Using PET-OMAD-S in UPET, we calculate the elastic constant C44 of 10 crystals that contain tantalum, one at a time, until we find one at 182.50 GPa within 6.00 GPa. For each candidate, the formation energy is already known from earlier calculations. The values are collected in the following table.

```
candidate,structure,formation energy (eV/atom)
TaWGe,P3m1,0.2566
ZrTaC2,P4/mmm,-0.8514
TaMo2CN2,P-6m2,-0.7422
TaV5N6,P-62m,-1.2889
TiTaVC2,R3m,-0.6567
Ta2CuRu,I4/mmm,-0.0836
TaNb2P3,I4/mmm,-0.6495
TaMoN2,P-3m1,-0.8623
Ta5NbC6,P-3m1,-0.6803
TaMoN,R3m,-0.6721
```

Earlier results show that, for crystals that contain tantalum, the elastic constant C44 is mostly lower where the formation energy is higher. This is the rule we use to pick candidates.

1. We begin with TiTaVC2, which gives 95.05 GPa.
2. Too low. The next candidate should have a lower formation energy, so we pick TaV5N6, with -1.2889 eV/atom, and get 180.68 GPa.

With that, this crystal meets the target of 182.50 GPa, and no further candidates need checking.